Which biaxial strain in the (001) plane brings Hf2TiVO8 (Cm) to the wanted mean nearest-neighbour distance?

We calculate the mean nearest-neighbour distance of Hf2TiVO8 (Cm) with MACE-MPA-0+D3(BJ) in MACE at several values of the biaxial strain in the (001) plane, and stop when it reaches 1.909 Å within 0.001 Å. We restrict the search to 0, +1.2, +2.4 and +3.6 %, since the setup allows runs at these settings only.

We start at 0 % and get 1.901 Å. The result so far is too low. Since stretching a crystal usually moves its atoms apart, the search moves to +2.4 %, which gives 1.909 Å. This lies within the tolerance, and the search closes after two runs.